Our task is to find, among 13 crystals that contain nitrogen, a crystal with a maximum zone-centre phonon frequency without LO shift of 869.4 cm⁻¹, within 20.0 cm⁻¹. Each candidate is calculated in turn with PBEsol, using VASP. The following table summarises the mean nearest-neighbour distance for all candidates, as obtained in earlier calculations.

```
candidate	structure	mean nearest-neighbour distance (Å)
ZrN	zinc blende	2.13
TaAlN2O	C2/m	1.91
GaInSbN	P4/mmm	2.58
Li4NF	R-3m	1.99
V4C3N	Pm-3m	2.05
YInN2	Cmmm	2.34
Sc4AlN5	Immm	2.17
Y3GaN4	P-43m	2.11
AlIn2Sb2N	I-4m2	2.45
Lu3InN	Pm-3m	2.50
Al2GaSb2N	Cm	2.17
Sc5GaN6	P-6m2	2.11
Si3Ge2SnN8	Pm	1.78
```

Among crystals that contain nitrogen, a larger mean nearest-neighbour distance has mostly gone together with a lower maximum zone-centre phonon frequency without LO shift in earlier results. We use this trend to decide which candidate to try next.

1. The first candidate is Si3Ge2SnN8, and the calculation gives a maximum zone-centre phonon frequency without LO shift of 989.1 cm⁻¹.
2. This is too high, so a crystal with a larger mean nearest-neighbour distance is chosen next: TaAlN2O, with a mean nearest-neighbour distance of 1.91 Å. It gives 879.3 cm⁻¹.

This crystal thus meets the target of 869.4 cm⁻¹ within the tolerance, and the search is complete after two runs.